Which of these 8 crystals of space group P-3m1 has a density of states near the Fermi level of 0.38 states/eV per atom, within 0.01 states/eV per atom? We calculate the density of states near the Fermi level one candidate at a time with PW91 in Quantum ESPRESSO. For each candidate, the volume per atom is already known from earlier calculations, as listed here.

```
candidate  volume per atom (Å³)
HfNb2N3                  11.108
SrAl2Ge2                 23.502
HfNb2CN2                 11.332
Zr2HfCN2                 12.342
HfTi2CN2                 10.607
ZrNb2N3                  11.211
TiNb2N3                  10.400
SrAl2Si2                 22.756
```

Among crystals of space group P-3m1, a larger volume per atom has mostly gone with a lower density of states near the Fermi level in earlier results. That guides which candidate we try.

Starting with TiNb2N3, we get 0.45 states/eV per atom. Since that is too high, we choose Zr2HfCN2, with a larger volume per atom of 12.342 Å³, and obtain 0.29 states/eV per atom. A straight line through the last two results puts the target at a volume per atom of about 11.250 Å³. The nearest remaining candidate is ZrNb2N3, at 11.211 Å³, and it gives 0.45 states/eV per atom. The linear estimate from the last two results is a volume per atom of about 11.706 Å³. Of those left, HfNb2CN2 is nearest at 11.332 Å³: 0.39 states/eV per atom. The search stops with this crystal, since it is the one we were looking for.